The task is to find the biaxial strain in the (0001) plane at which Hf2NiPtSn2 (R3m) has a mean nearest-neighbour distance of 2.6536 Å. A deviation of 0.0006 Å is allowed. Each run uses MACE-MPA-0 in MACE 0.3.16. The calculations can be done only at -1.5, -0.75, 0, +0.75 and +1.5 %.

At 0 %, the first run gives 2.6478 Å. So far the result is too low. Since stretching a crystal usually moves its atoms apart, we move to +1.5 %. The result is 2.6536 Å. The result agrees with 2.6536 Å within the tolerance. The search ends after two runs.